A target band gap sought within sheets that contain indium

Which of 12 sheets that contain indium has a band gap of 0.5 eV, to within 0.1 eV? Candidates are calculated one after another with PBEsol in the unnamed code.

The mean nearest-neighbour distance of each candidate is known from earlier calculations and is listed below.

| candidate | mean nearest-neighbour distance (Å) |
|---|---|
| In2SnTe4 | 2.95 |
| In2TeSeS | 2.70 |
| In2Bi2Te5Se | 2.92 |
| GaInSeS | 2.49 |
| In6TeSe3S2 | 2.61 |
| Ga3In3TeSe2S3 | 2.51 |
| ScInSe3 | 2.66 |
| ScInS3 | 2.53 |
| ScInTe3 | 2.86 |
| LuInAsCl | 2.77 |
| Ga3InSe4 | 2.47 |
| In6Te2Se3S | 2.64 |

In earlier results for sheets that contain indium, those with a larger mean nearest-neighbour distance have, for the most part, a smaller band gap. The selection of candidates takes this into account. The search begins with LuInAsCl, for which the calculated band gap is 1.6 eV. Too high, so In2SnTe4 is tried next, with a larger mean nearest-neighbour distance of 2.95 Å. Its result is 0.0 eV. Linear estimation from the two latest results points to a mean nearest-neighbour distance near 2.89 Å. The remaining candidate closest to this is In2Bi2Te5Se (2.92 Å), for which the result is 0.5 eV. This lies within the tolerance around the target of 0.5 eV, so this crystal is the one sought. The search required three runs.